## Search over strain along [111] under uniaxial stress for a chosen mean nearest-neighbour distance of TiCo (CsCl type)

For TiCo (CsCl type), the strain along [111] under uniaxial stress is varied until the mean nearest-neighbour distance reaches 2.492 Å within 0.003 Å. All runs use MEAM in LAMMPS. Calculations can be performed at -2.25, -1.5, -0.75 and 0 % only.

A first calculation at 0 % gives 2.530 Å. It is known that stretching a crystal usually moves its atoms apart. As the value so far is too high, −1.5 % is the appropriate next setting. It yields 2.492 Å. This value is close enough to the target, and the search stops here.